For CaZnSn2O4 (I4mm), at which biaxial strain in the (001) plane does the band gap come to 1.65 eV within 0.01 eV? This is settled by PBE+D3(BJ) calculations in GPAW 26.7.0. Only -2, -1, 0, +1 and +2 % are on offer as run settings.

A first calculation at 0 % comes out at 1.59 eV. The result falls short of the target, but one run alone says nothing about the direction, so -2 % is tried next and gives 1.68 eV. Drawing a straight line through the last two points puts the target near -1.3 %. We run the nearest available setting, -1 %, and get 1.63 eV. No setting hits the target. -2 % and -1 % are neighbours and 1.65 eV lies between their results, but neither is within the tolerance. Closest is -1 % at 1.63 eV. A straight line between the two reaches 1.65 eV at about -1.4 %.